### Finding a crystal with a given defect formation energy among mercury vacancies

There are 9 mercury vacancies to choose from. The aim is a defect formation energy of 2.38 eV, within 0.08 eV. Candidates are calculated one after the other with r2SCAN in VASP. We begin with known results. Earlier calculations provide the maximum shift of a host atom of each candidate, as listed below.

```
candidate,crystal structure,defect,max. shift of a host atom (Å)
YHg,CsCl type,"Hg vacancy, cell of 31 atoms",0.07
Mg5Hg3,P6_3/mcm,"Hg vacancy, cell of 31 atoms",0.13
KHg2,Imma,"Hg vacancy, cell of 23 atoms",0.08
MgCdHgTe3,Imm2,"Hg vacancy, cell of 29 atoms",0.26
Cd3Hg3Se4S2,P3m1,"Hg vacancy (site 2 of 3), cell of 35 atoms",0.25
ZnHgS2,R3m,"Hg vacancy, cell of 27 atoms",0.31
Na2Li4HgPb,P4/mmm,"Hg vacancy, cell of 31 atoms",0.11
CdHgS2,P-4m2,"Hg vacancy, cell of 31 atoms",0.18
Hg2SeS,P3m1,"Hg vacancy (next to 1 S and 3 Se), cell of 35 atoms",0.30
```

The choice is guided by a trend. For mercury vacancies, those with a larger maximum shift of a host atom mostly show a higher defect formation energy.

The search starts with the Hg vacancy in KHg2, which gives 0.03 eV.

The result lies below the target. We therefore turn to a crystal with a larger maximum shift of a host atom: the Hg vacancy in ZnHgS2, at 0.31 Å. Its value is 2.42 eV.

The result matches the target of 2.38 eV. This crystal is the one sought.